The aim is to find which of 14 crystals that contain indium has a band gap of 2.16 eV, within 0.09 eV. The band gap is calculated with r2SCAN in VASP 6.6.1, one candidate at a time. Structural relaxation was carried out in advance with PBE, and the values were calculated for those structures. The following table lists the candidates together with their known mean atomic mass.

```
candidate	mean atomic mass (u)
Al2GaIn2N5 (R3m)	42.34
InGeBiTe4 (P2)	129.55
Al2GaIn3N6 (Cm)	46.02
AlGa2InCu2O8 (Pm)	38.31
Al3InAs3P (R3m)	56.44
NbInPb2O6 (P4/mmm)	71.81
AlIn3P2N2 (Amm2)	57.68
Al6InAs6P (Imm2)	54.09
Sc3GaIn2N6 (C2)	43.19
Al3Ga4InN8 (Cm)	36.67
InNiCuSb (P2_1)	89.70
InCu3AgBi (P-6m2)	103.72
Ga4InSb5 (Imm2)	100.25
CuInS2 (I-42d)	60.62
```

Among crystals that contain indium, a higher mean atomic mass has mostly gone together with a smaller band gap in earlier results, and the search uses this as a guide.

For InCu3AgBi, the first candidate, the result is 0.00 eV. As the result falls short of the target, we turn to a crystal with a lower mean atomic mass, namely Al3Ga4InN8 (36.67 u), which yields 2.16 eV. This is the crystal the search was looking for, so no further candidates need to be checked.